Screening crystals of 5 elements for a target formation energy

Search among 13 crystals of 5 elements for a formation energy of −1.2261 eV/atom, tolerance 0.1000 eV/atom. Method: PBEsol in VASP, one candidate per run. The candidates and their mean nearest-neighbour distance, as found in earlier calculations, are as follows.

<table>
<tr><th>candidate</th><th>mean nearest-neighbour distance (Å)</th></tr>
<tr><td>CaMg5GeSnO2 (Amm2)</td><td>2.321</td></tr>
<tr><td>YTaSiGeO8 (I-4)</td><td>1.790</td></tr>
<tr><td>BaNaCa5LiN2 (Amm2)</td><td>2.661</td></tr>
<tr><td>RbCdH2I3O (Cc)</td><td>2.099</td></tr>
<tr><td>TiSi2GeN4O2 (P1)</td><td>1.717</td></tr>
<tr><td>Ba2Fe2Se2Cl2O (I4/mmm)</td><td>2.643</td></tr>
<tr><td>Al3GaIn2Sb5As (Cm)</td><td>2.623</td></tr>
<tr><td>ZrHfTiSiO8 (P2)</td><td>1.879</td></tr>
<tr><td>La2YScBe4O10 (P1)</td><td>1.753</td></tr>
<tr><td>Zr2Hf2TeSe3S4 (P1)</td><td>2.451</td></tr>
<tr><td>Sn3Pb3Te2SeS3 (Cm)</td><td>2.900</td></tr>
<tr><td>Ba2Sr3Ta2Nb2O15 (P3m1)</td><td>2.067</td></tr>
<tr><td>ZrSi4Ge4SnC2 (Pmm2)</td><td>2.187</td></tr>
</table>

In earlier results for crystals of 5 elements, mean nearest-neighbour distance and formation energy mostly rise together. A larger mean nearest-neighbour distance points to a higher formation energy. The next candidate is picked on that basis.

First candidate: Al3GaIn2Sb5As. Its formation energy is −0.1214 eV/atom. The result is above target. We move to a smaller mean nearest-neighbour distance and pick CaMg5GeSnO2 (2.321 Å). Result: −1.2077 eV/atom. This is the crystal that was looked for. The search ends after two runs.